## Choosing among crystals of space group R3m by their mean nearest-neighbour distances

Which of 9 crystals of space group R3m has a mean nearest-neighbour distance of 2.5379 Å, within 0.0200 Å? The mean nearest-neighbour distance is calculated with PET-OMat-S in UPET 0.3.1, one candidate at a time. Each candidate's mean atomic mass is already available, as the table shows.

| candidate | mean atomic mass (u) |
|---|---|
| SiGe4SnN8 | 39.24 |
| In2SbP | 95.59 |
| Si3Ge4Sn3 | 73.09 |
| Hf2Ti2CN3 | 63.34 |
| Si4C | 24.87 |
| Hg3Pb5Se4S4 | 130.12 |
| AlB4As5 | 44.48 |
| Al4InP5 | 37.76 |
| Zn5Se2S3 | 58.10 |

The choice is guided by earlier results for crystals of space group R3m, in which a higher mean atomic mass mostly comes with a larger mean nearest-neighbour distance.

First, Hf2Ti2CN3 is calculated. The result is 2.1990 Å.

This is too low, so the next candidate should have a higher mean atomic mass: Hg3Pb5Se4S4, with 130.12 u. It gives 2.7730 Å.

From a straight line through the two latest results, we expect the target near a mean atomic mass of 102.77 u. The nearest remaining candidate is In2SbP, with 95.59 u, which gives 2.6595 Å.

The result is above the target. We therefore turn to a crystal with a lower mean atomic mass, namely Si3Ge4Sn3 (73.09 u), and obtain 2.5338 Å.

No further crystals need to be checked, since this one is within the tolerance of the target.